Solution: choosing among crystals of four elements by formation energy

We look among 11 crystals of four elements for one with a formation energy of -0.9157 eV/atom, within 0.1000 eV/atom. Each candidate is calculated separately with LDA in Quantum ESPRESSO 7.5. The mean atomic mass is already known for every candidate and is listed below.

| candidate | structure | mean atomic mass (u) |
|---|---|---|
| TaCo3CuW | R3m | 100.86 |
| MgZnHgTe3 | P3m1 | 112.18 |
| Ga2InSbAs2 | P3m1 | 87.64 |
| ZrTiPb2O6 | Amm2 | 64.95 |
| LiZrSiP | P4/nmm | 39.31 |
| TaNbW2Mo2 | Amm2 | 138.91 |
| TiTaWMo | Cmm2 | 127.15 |
| BaZrSeO2 | P4/mmm | 67.90 |
| Ga5InSbN5 | P3m1 | 54.60 |
| Ba2FeCoO6 | Fm-3m | 48.54 |
| HfSn2Pb3O9 | Cmmm | 78.77 |

Among crystals of four elements, a higher mean atomic mass has so far mostly gone with a higher formation energy. This guides the choice of the next candidate.

The first candidate is Ga5InSbN5, and its formation energy comes out as -0.4250 eV/atom. That is too high, so the next candidate has a lower mean atomic mass: LiZrSiP, with 39.31 u. It gives -0.9644 eV/atom. This is the crystal that meets the target of -0.9157 eV/atom, so the search is complete.